## Adjusting the share of Sb replaced by P to set the longitudinal speed of sound of AlSb (zinc blende)

We sought the share of Sb replaced by P at which AlSb (zinc blende) had a longitudinal speed of sound of 6.38 km/s, within 0.20 km/s, and answered the question with PET-OMAD-S in UPET 0.3.1. Calculations could be performed at 0, 25, 50, 75 and 100 %, and at these settings alone.

The first run, at 100 %, gave 7.72 km/s. The first run used the extreme setting at one end of the available range, and its value was already too high. Only settings on one side of it could therefore bring the value down, and the next run used 75 %, which gave 6.37 km/s. Since the value was within the tolerance, the search concluded, having required two runs in all.